The question for Si2GeSnO8 (C2) is at which biaxial strain in the (100) plane its volume per atom reaches 15.625 Å³, within 0.060 Å³. We are answering it with PBE calculations in VASP 6.6.1. For now, the set of settings we can run is limited to -2.4, -1.2, 0, +1.2 and +2.4 %.

At 0 %, the starting point, the result is 16.235 Å³. Our current value is too high, and stretching a crystal usually gives it more volume. That tells us which side to search, so the next setting was -1.2 %, giving 15.933 Å³. Drawing a straight line through the last two results puts the target near -2.4 %. We ran the closest available setting, -2.4 %, and got 15.628 Å³. This is close enough to the target of 15.625 Å³, and we stop after three runs.